Finding the share of Ni replaced by Co that gives VNi4Mo (C2/m) a chosen density of states near the Fermi level

For VNi4Mo (C2/m), the share of Ni replaced by Co is to be found at which the density of states near the Fermi level comes to 1.34 states/eV per atom ± 0.02 states/eV per atom. Each setting is calculated with WC in FLEUR. Lattice and atomic positions were taken from an earlier relaxation carried out with PBE. The possible settings for a run are limited to 0, 25, 50, 75 and 100 %, so the answer has to be found among these values.

Starting at 75 %, the result is 1.29 states/eV per atom. A second run at 100 % is needed, as the value is too low and one point alone cannot show which way to go. It yields 1.35 states/eV per atom. With this the target of 1.34 states/eV per atom is met within the tolerance, and the search is complete.